Which of the 11 crystals that contain lead has an effective hole mass within 0.030 mₑ of 0.824 mₑ? I calculated the candidates in turn with r2SCAN, using VASP.

The table below gives the band gap of the candidates, taken from earlier calculations.

| candidate | structure | band gap (eV) |
|---|---|---|
| CdPb4Te4S | R3m | 0.81 |
| AgPbI3 | Cmcm | 1.93 |
| HgPbS2 | P3m1 | 0.95 |
| ZrIn2PbO6 | R32 | 2.28 |
| LaAlPbO4 | I4mm | 2.76 |
| Cd2Pb3Te4Se | Cm | 0.31 |
| Sn2PbTe2Se | P3m1 | 0.36 |
| Ba2Ti3PbO9 | P-3m1 | 2.19 |
| CdPb3Se2S2 | I4/mmm | 0.33 |
| CsPbI3 | Pnma | 2.88 |
| CdPb2Te3 | P-3m1 | 0.34 |

Earlier results for crystals that contain lead show that those with a larger band gap mostly also have a larger effective hole mass, and this is used to guide the choice of candidates. The first candidate is CdPb4Te4S, with a calculated effective hole mass of 0.252 mₑ. Since the result is below the target, I chose a crystal with a larger band gap, namely AgPbI3 (1.93 eV), which gave 0.639 mₑ. A linear estimate from the last two points places the target near a band gap of 2.47 eV. The closest remaining candidate is ZrIn2PbO6, at 2.28 eV, which yielded 2.046 mₑ. Draw a straight line through the last two points. It reaches the target at a band gap of roughly 1.98 eV. Ba2Ti3PbO9, at 2.19 eV, is the closest match left. It gives 0.833 mₑ. This crystal is therefore the one that was sought.